### Finding the share of Si replaced by Ge that gives SiO2 (P6_322) a chosen volume per atom

The goal is the share of Si replaced by Ge at which SiO2 (P6_322) has a volume per atom of 16.708 Å³, to within 0.100 Å³. Each run uses MACE-MPA-0 in MACE. Runs are possible only at 0, 25, 50, 75 and 100 %.

At 100 %, the result is 18.324 Å³. The value from the first run is too high. That run used an extreme setting, so every remaining setting lies on one side. We try 75 % next and get 17.774 Å³.

Assuming a straight line through the last two runs, the target falls at about 27 %. The nearest setting, 25 %, gives 16.754 Å³. That is within the tolerance, so no further run is needed. Total: three runs.